The aim is to find, among 12 crystals that contain zirconium, one with a mean nearest-neighbour distance of 2.740 Å to within 0.020 Å. Each candidate was calculated in turn with PET-MAD-S 1.6 in UPET.

The candidates with their known mean atomic mass:

| candidate | structure | mean atomic mass (u) |
|---|---|---|
| ZrTi2NbSi6Ge2 | C222 | 49 |
| SrZrCo2O6 | P4/mmm | 39 |
| Ba2ZrS4 | I4/mmm | 71 |
| ZrPtS4 | Imma | 69 |
| ZrTi2WSi8 | Amm2 | 50 |
| ZrNbN2 | Fd-3m | 53 |
| ZrHf3Re8 | P3m1 | 176 |
| ZrHf5C5N | Cm | 88 |
| Zr3CN2 | P-3m1 | 52 |
| BaSrZr2S6 | P-6m2 | 60 |
| ZrTa7Si8 | Pmmm | 99 |
| Zr2NiPtSn2 | R3m | 112 |

Going by earlier results for crystals that contain zirconium, candidates with a higher mean atomic mass should mostly have a larger mean nearest-neighbour distance, so the choice is made on that basis. The search starts with ZrTi2WSi8, giving 2.499 Å. That is too low, so next is a crystal with a higher mean atomic mass: ZrHf5C5N, at 88 u. It gives 2.299 Å. The result for ZrHf5C5N moved away from the target, against the rule of thumb, so the mean atomic mass is not all that counts. The search continues. Since the value falls short, we chose ZrHf3Re8, with a higher mean atomic mass of 176 u, and obtained 2.730 Å. That identifies the crystal sought, and no further candidates are needed.